Screening of crystals of four elements for a set mean nearest-neighbour distance

This search looks among 14 crystals of four elements for a mean nearest-neighbour distance of 2.152 Å, within 0.010 Å, calculating one candidate at a time with RPBE in the unnamed code.

The table lists the mean atomic mass of each candidate, which is already known.

```
candidate            mean atomic mass (u)
NbV2BC2 (P3m1)                       38.3
KLa2TaO6 (P4mm)                      59.4
KTi2TaO6 (P4mm)                      41.2
GaIn2Sb2As (P3m1)                   103.0
TiWBC (R3m)                          63.6
NbV2B2C (P-3m1)                      38.1
ZrTiNbN3 (I4mm)                      45.7
Ba2FeMoO6 (Fm-3m)                    52.2
CoCuSbP (P3m1)                       68.8
Ba2MnMoO6 (I4/mmm)                   52.2
Ti3Co3SiGe2 (P-6)                    54.9
TiWPC (R3m)                          68.7
Ba2ZnMoO6 (Fm-3m)                    53.2
Mg2Co3Ni3C2 (P-4m2)                  42.6
```

Earlier results for crystals of four elements show that those with a higher mean atomic mass mostly have a larger mean nearest-neighbour distance, and this guides the choice.

For the first candidate, Ba2FeMoO6, the result is 2.174 Å. ZrTiNbN3 follows, as its mean atomic mass of 45.7 u is lower and the last result was too high. The result is 2.156 Å. The search is complete, since this crystal's result is within the tolerance.